Adjusting biaxial strain in the (100) plane to set the volume per atom of MoP2 (Cmc2_1)

Target: a volume per atom of 13.87 Å³ (tolerance 0.04 Å³) for MoP2 (Cmc2_1), adjusted through the biaxial strain in the (100) plane. Method: LDA, VASP. The computed settings are restricted to -2, -1, 0, +1 and +2 %.

The search starts at −1 %, with a result of 14.06 Å³. The value obtained so far is too high, and stretching a crystal usually gives it more volume. The search therefore moved to −2 %, where the result is 13.88 Å³. This value lies within the tolerance of the target, and the search stops here.